### Screening crystals of three elements for a target maximum zone-centre phonon frequency without LO shift

Problem: which of 9 crystals of three elements has a maximum zone-centre phonon frequency without LO shift of 112.3 cm⁻¹, to within 20.0 cm⁻¹? We calculate the maximum zone-centre phonon frequency without LO shift with PET-OMat-S in UPET, one candidate at a time.

For each candidate we already have the mean atomic mass, which is shown here.

| candidate | structure | mean atomic mass (u) |
|---|---|---|
| YMnC | P4/nmm | 52 |
| MnCo6O8 | Fm-3m | 36 |
| Al2Ga3Sb5 | R3m | 87 |
| CsPbBr3 | cubic perovskite | 116 |
| LaTiPb4 | P6/mmm | 169 |
| CoNi2Ru | R-3m | 69 |
| MnCoTe2 | P-3m1 | 92 |
| ZrHfO4 | P-4m2 | 56 |
| MnBiO3 | R3 | 62 |

What we know from crystals of three elements is that a higher mean atomic mass tends to come with a lower maximum zone-centre phonon frequency without LO shift. The choice of candidates follows from this.

Our first candidate, ZrHfO4, gives 640.0 cm⁻¹. The value exceeds the target, so LaTiPb4, with a higher mean atomic mass of 169 u, comes next and gives 100.7 cm⁻¹. This is the crystal that meets the target of 112.3 cm⁻¹, so the search is complete.